Which of 11 crystals of space group Fmm2 had a maximum zone-centre phonon frequency without LO shift of 426.56 cm⁻¹, within 10.00 cm⁻¹? To find out, we calculated the maximum zone-centre phonon frequency without LO shift of one candidate at a time, using SevenNet-l3i5 in SevenNet. The following table shows the mean nearest-neighbour distance for each candidate, taken from earlier calculations.

| candidate | mean nearest-neighbour distance (Å) |
|---|---|
| Li2Au2Sn2Sb3As | 2.685 |
| Si3CO8 | 1.511 |
| Al3Cu2Rh | 2.476 |
| W3Si5Ge | 2.626 |
| Ga2In2Te3Se | 2.770 |
| Ag3W4 | 2.734 |
| Al4P2TeSe | 2.447 |
| Li2Hg2Sn2Sb3As | 2.785 |
| FePd3B2 | 2.265 |
| Si3Sn | 2.432 |
| Au12Pb3Sb | 2.856 |

Among crystals of space group Fmm2, a larger mean nearest-neighbour distance had mostly gone together with a lower maximum zone-centre phonon frequency without LO shift in earlier results. This pattern helped us decide which candidate to try.

1. We began with Li2Au2Sn2Sb3As and obtained a maximum zone-centre phonon frequency without LO shift of 240.76 cm⁻¹.
2. Too low. We moved to a crystal with a smaller mean nearest-neighbour distance and chose Al3Cu2Rh, at 2.476 Å. Its result was 361.35 cm⁻¹.
3. We drew a straight line through the last two results. It reached the target at a mean nearest-neighbour distance of about 2.363 Å, so we took Si3Sn, the closest remaining candidate at 2.432 Å. It gave 432.82 cm⁻¹.

That was close enough: Si3Sn gave 432.82 cm⁻¹. We needed three runs to find it.